## Matching a required change in volume per atom within bismuth-doped crystals

Among 10 bismuth-doped crystals, we look for one whose change in volume per atom equals 1.7 % within 0.2 %. MACE calculates the change in volume per atom at the MACE-MPA-0 level for one candidate at a time.

For each candidate, the distance to the site's neighbours is known from earlier calculations and appears in the following table.

```
candidate,crystal structure,defect,mean distance to neighbours (Å)
Al2HgS4,spinel,"Bi-doped, cell of 28 atoms",2.64
Cd5Te3Se2,R3m,"Bi-doped, cell of 30 atoms",2.86
Zn3Cd8HgSe10S2,P1,"Bi-doped, cell of 24 atoms",2.74
SiGe5N8,R-3m,"Bi-doped, cell of 28 atoms",2.14
CdSnS3,R32,"Bi-doped, cell of 30 atoms",2.79
ZnCuAgSnSe4,I-4,"Bi-doped, cell of 32 atoms",2.82
Cu2ZnSnS4,I-4,"Bi-doped, cell of 40 atoms",2.72
ZrHfTi2N4,C2/m,"Bi-doped, cell of 32 atoms",2.38
SiGe2Sn,R3m,"Bi-doped, +3% biaxial strain in the (0001) plane, cell of 28 atoms",2.74
ZnSnAs2,I-42d,"Bi-doped, cell of 32 atoms",2.79
```

For bismuth-doped crystals, earlier results link a larger distance to the site's neighbours to a smaller change in volume per atom in most cases, and the search follows this trend.

1. The search begins with Bi-doped SiGe5N8. Its change in volume per atom comes out at 6.1 %.
2. Above target. Next comes Bi-doped Al2HgS4, with a larger distance to the site's neighbours (2.64 Å), and the result is 2.8 %.
3. A linear estimate places the target at about 2.81 Å in distance to the site's neighbours, so we run Bi-doped ZnCuAgSnSe4, whose distance to the site's neighbours of 2.82 Å is nearest. The result is 1.3 %.
4. To raise the value, we pick a crystal with a smaller distance to the site's neighbours, Bi-doped CdSnS3 at 2.79 Å. It gives 1.8 %.

This crystal fits the target of 1.7 %, and the search stops here.